The aim here is to find the thickness of a film with (10-10) faces at which the minimum direct gap of ZnSe (wurtzite) reaches 1.57 eV within 0.05 eV, using PBEsol+D3(BJ) calculations in GPAW 26.7.0. Each structure entered these calculations after a prior relaxation with r2SCAN. Runs are available at 3.5, 7, 10.5 and 14 Å and at no other settings, which means the setting in question can only be one of these.

At 3.5 Å, the first value obtained is 2.51 eV. With the first run placed at an extreme setting and its result too high, the remaining choices all lay on one side of it. The search therefore continued with 10.5 Å, and the result there was 1.71 eV. Since the step was in the right direction yet too small, the next setting, 14 Å, lies further on. It gives 1.59 eV. The result is within the tolerance of the target, which concludes the search.